**Locating a required maximum atomic spin moment among crystals that contain iron**

Find, among 10 crystals that contain iron, one with a maximum atomic spin moment of 2.5 μB within 0.1 μB. Each candidate is calculated in turn with PBEsol in SIESTA 5.4.2.

Below, mean nearest-neighbour distance for each candidate, taken from earlier calculations.

| candidate | mean nearest-neighbour distance (Å) |
|---|---|
| SrFePbBi (I4/mmm) | 2.99 |
| MnFe3 (P4/mmm) | 2.41 |
| Fe2Ni (antifluorite) | 2.33 |
| NbFeO4 (I-4m2) | 1.97 |
| Fe2PSe5 (I4_1/amd) | 2.40 |
| Sr2FeRuO6 (Fm-3m) | 2.09 |
| Ca2FeCl2O2 (I4/mmm) | 2.29 |
| Fe2CoNi (I4/mmm) | 2.46 |
| Fe3Ni2Pt (Pmma) | 2.50 |
| Ta2MnFeO8 (Cm) | 1.89 |

Earlier results for crystals that contain iron show that a larger mean nearest-neighbour distance mostly goes with a smaller maximum atomic spin moment. This guides the choice.

The first candidate is Sr2FeRuO6, with a maximum atomic spin moment of 3.2 μB.

The result is above the target, so we move to a larger mean nearest-neighbour distance and take Fe3Ni2Pt, at 2.50 Å. Result: 2.8 μB.

Since the value is too high, SrFePbBi follows, its mean nearest-neighbour distance being larger at 2.99 Å. It yields 2.5 μB.

This is the one looked for. It agrees with 2.5 μB within the tolerance.